Target: density of states near the Fermi level of 0.31 states/eV per atom, within 0.02 states/eV per atom, among 9 crystals that contain titanium. Method r2SCAN+rVV10, program VASP 6.6.1, one candidate per run.

The mean nearest-neighbour distance of each candidate, taken from earlier calculations, is listed below.

| candidate | mean nearest-neighbour distance (Å) |
|---|---|
| TiWSe2S2 (P3m1) | 2.45 |
| TiS (NiAs type) | 2.47 |
| Ti2TaNbN4 (P2/m) | 2.13 |
| Ti2Nb2MoC5 (R-3m) | 2.19 |
| TiMo2S6 (P-31m) | 2.41 |
| TiPtSe4 (C2/m) | 2.54 |
| TiZn3 (Cu3Au type) | 2.73 |
| ZrTi2Si2Ge (Cmmm) | 2.62 |
| TiRh7 (Fm-3m) | 2.69 |

The selection was guided by earlier results for crystals that contain titanium, according to which those with a larger mean nearest-neighbour distance mostly have a higher density of states near the Fermi level.

For TiMo2S6, taken first, the density of states near the Fermi level is found to be 0.47 states/eV per atom. Above target, hence a candidate with a smaller mean nearest-neighbour distance: Ti2Nb2MoC5 (mean nearest-neighbour distance 2.19 Å) gives 0.32 states/eV per atom. This crystal is the one sought, and the search ends here.